Search of films that contain nickel for a given work function

Target: a work function of 4.50 eV within 0.03 eV, among 12 films that contain nickel. Each candidate is calculated in turn with r2SCAN+rVV10 in the unnamed code. The mean nearest-neighbour distance of each candidate is known from earlier calculations:

```
candidate        crystal structure                     film  mean nearest-neighbour distance (Å)
Ni2PtIrSi4(010)                  –  12 Å, Pt at the surface                                2.316
Ni2Cu7(10-10)                P-31m                    7.5 Å                                2.417
NiAsO4(100)                 I4_1md                    9.3 Å                                1.804
Al6NiAg(010)                     –  12 Å, Ni at the surface                                2.581
LiNiSO(11-20)                 P3m1                    4.5 Å                                1.967
HfNi3(0001)                   R-3m                   12.7 Å                                2.520
NiGe(100)                     Pnma                    5.3 Å                                2.323
Ni3Si(311)              Cu3Au type                    4.2 Å                                2.238
NiIrSn4(101)                P4/mmm                    7.2 Å                                2.671
NiPdSi2(100)                Pmn2_1                    6.8 Å                                2.281
La2Ni2Sn(100)               P4/mbm                    3.7 Å                                2.505
NiSi(100)                     Pmmn                    8.8 Å                                2.290
```

Among films that contain nickel, those with a larger mean nearest-neighbour distance have mostly had a smaller work function in earlier results, and the choice of candidates follows this.

NiSi(100) comes first and gives 4.93 eV.

Too high, hence a larger mean nearest-neighbour distance. Ni2Cu7(10-10), at 2.417 Å, gives 4.39 eV.

By a straight line through the last two results, the target lies at a mean nearest-neighbour distance of about 2.391 Å. NiGe(100) (2.323 Å) is nearest and yields 4.66 eV.

Search ended without a match after three runs. From the results and the search rule, the wanted crystal should have a mean nearest-neighbour distance between 2.323 Å and 2.417 Å, but no untried candidate falls in that range. Closest result: Ni2Cu7(10-10), at 4.39 eV.